This section describes a search among 10 crystals of space group Pm for a minimum direct gap of 3.04 eV (tolerance 0.08 eV). Candidates were calculated sequentially with SCAN in VASP 6.6.1. The atomic positions and cell parameters used were those obtained from a previous r2SCAN relaxation.

Known values of mean atomic mass for the candidates are collected in the table below.

\begin{tabular}{lr}
\hline
candidate & mean atomic mass (u) \\
\hline
Si3Ge2PbN8 & 39.20 \\
Zr3TiSe2O6 & 47.96 \\
TaNb2AsO10 & 42.98 \\
NaLiH2S2 & 16.01 \\
ZrHfTi2O8 & 41.12 \\
LaScBr4Cl2 & 71.80 \\
HfSi3Ge2N8 & 37.15 \\
NaAuH2S2 & 47.68 \\
SiGe5N8 & 35.95 \\
Ta2NbVO10 & 47.55 \\
\hline
\end{tabular}

Earlier results for crystals of space group Pm show that those with a higher mean atomic mass mostly have a smaller minimum direct gap, and this trend was used to guide the choice of candidates.

Starting with TaNb2AsO10, the calculated minimum direct gap is 1.11 eV.

The result is under the target, so we moved to NaLiH2S2, a crystal with a lower mean atomic mass (16.01 u). Its value is 3.81 eV.

The value lies above the target. The next candidate, SiGe5N8, has a higher mean atomic mass of 35.95 u and yields 3.01 eV.

Its value matches the target of 3.04 eV within the tolerance, so this is the crystal being looked for.